Films that contain nitrogen screened for a prescribed ionisation energy

Among 10 films that contain nitrogen, the one with an ionisation energy of 4.8 eV, within 0.1 eV, is sought. The ionisation energy is calculated with PBEsol in VASP for one candidate at a time. The following table lists the mean nearest-neighbour distance of every candidate, as known from earlier calculations.

| candidate | crystal structure | film | mean nearest-neighbour distance (Å) |
|---|---|---|---|
| Mg3BN3(110) | P4/mmm | 6.5 Å | 1.749 |
| Y2Sc3N5(100) | C2/m | 14.2 Å | 2.185 |
| Sc2GaN3(110) | I4/mmm | 4.4 Å | 2.107 |
| ScAlGaN3(010) | Imm2 | 8.7 Å | 2.071 |
| BC2N(110) | P222_1 | 7.7 Å | 1.441 |
| Sc4InN5(110) | I4/mmm | 9.0 Å | 2.188 |
| GaAl3N4(11-20) | P3m1 | 6.3 Å | 1.833 |
| Al2B3SbN6(11-20) | – | 9 Å, Sb at the surface | 1.614 |
| BN(11-20) | wurtzite | 10.2 Å | 1.511 |
| Ta3N5(001) | Cmcm | 15.4 Å | 1.966 |

Among films that contain nitrogen, earlier results show that the ionisation energy is mostly lower where the mean nearest-neighbour distance is larger. The candidates are chosen with this in mind. For GaAl3N4(11-20), the first candidate, the calculated ionisation energy is 5.9 eV. The last result exceeds the target. A candidate with a larger mean nearest-neighbour distance is therefore calculated: Sc2GaN3(110) (2.107 Å), which yields 3.8 eV. From the last two results, a linear estimate points to a mean nearest-neighbour distance of roughly 1.977 Å. Among those left, Ta3N5(001) is closest with 1.966 Å. It returns 4.8 eV. With this result inside the tolerance, the crystal is identified as the one sought, after three runs.